Finding the share of Hg replaced by Cd at which HgS (zinc blende) reaches a given entropy at 298 K

A value of the share of Hg replaced by Cd is looked for at which the entropy at 298 K of HgS (zinc blende) lies within 0.4 J/(K·mol of atoms) of 43.6 J/(K·mol of atoms). The calculations are done in VASP 6.6.1 with PBEsol. For this question, the settings at which runs can be carried out are 0, 25, 50, 75 and 100 %, and no others.

A value of 38.0 J/(K·mol of atoms) is found in the first run, which is made at 75 %. So far the value is too low. One run is not enough to show which way to go, so the calculation is repeated at 50 %, giving 39.9 J/(K·mol of atoms). The next setting is found with a straight line through the last two runs, which meets the target at about 1 %. At 0 %, the nearest setting available, a value of 43.7 J/(K·mol of atoms) is obtained. The target is therefore met within the tolerance, and the search ends here after three runs.